Films with (10-10) faces: crystal with a given ionisation energy

We seek, among 10 films with (10-10) faces, one whose ionisation energy is 4.782 eV within 0.100 eV, calculating the ionisation energy of one candidate at a time with PBE in VASP 6.6.1.

The band gap of each candidate is known from earlier calculations:

\begin{tabular}{lrrr}
\hline
candidate & crystal structure & film & band gap (eV) \\
\hline
CdTe(10-10) & wurtzite & 4.0 Å & 1.70 \\
SiO2(10-10) & R32 & 9.3 Å & 3.77 \\
NbGaC2(10-10) & P6\_3mc & 5.9 Å & 0.23 \\
Pb3Te2Se(10-10) & P-3m1 & 3.9 Å & 0.15 \\
AlInSe3(10-10) & R32 & 3.9 Å & 1.32 \\
Rb2SnF6(10-10) & P-3m1 & 5.4 Å & 5.20 \\
Li4BrCl3(10-10) & – & 14 Å, Br at the surface & 4.83 \\
GaSb(10-10) & wurtzite & 15.2 Å & 0.38 \\
RbMnBr3(10-10) & P6\_3/mmc & 6.6 Å & 1.32 \\
Si(10-10) & R-3 & 8.9 Å, H-capped & 0.78 \\
\hline
\end{tabular}

In earlier results for films with (10-10) faces, the ionisation energy is mostly higher where the band gap is larger. This is used to select among the candidates. The first candidate is AlInSe3(10-10). Its ionisation energy: 5.864 eV. Since the last result is too high, the next candidate has a smaller band gap: Pb3Te2Se(10-10), at 0.15 eV, giving 4.135 eV. Estimate (straight line, last two results): band gap of 0.59 eV. Remaining candidate closest to it: Si(10-10), 0.78 eV. Result: 4.691 eV. This crystal is the one sought, and the search ends.